**Which of the crystals with the rock-salt structure meets a target Young's modulus**

Which of 11 crystals with the rock-salt structure has a Young's modulus of 461.0 GPa, within 20.0 GPa? The Young's modulus is calculated with LAK in VASP, one candidate at a time.

Here is the mean nearest-neighbour distance for each candidate, taken from earlier calculations.

```
candidate  mean nearest-neighbour distance (Å)
NiO                                      2.120
NaBr                                     2.936
LaP                                      3.063
HfC                                      2.331
GeTe                                     3.055
LiBr                                     2.749
MgO                                      2.102
GaN                                      2.126
TaC                                      2.247
YN                                       2.469
HfN                                      2.274
```

For crystals with the rock-salt structure, earlier data suggest the mean nearest-neighbour distance and the Young's modulus mostly move in opposite directions: a larger mean nearest-neighbour distance usually means a lower Young's modulus. This steers the search.

1. The search opens with LaP, and the result is 117.8 GPa.
2. Below target. Next is HfC, chosen for its smaller mean nearest-neighbour distance (2.331 Å), and it gives 471.3 GPa.

That is a match, which ends the search after two runs.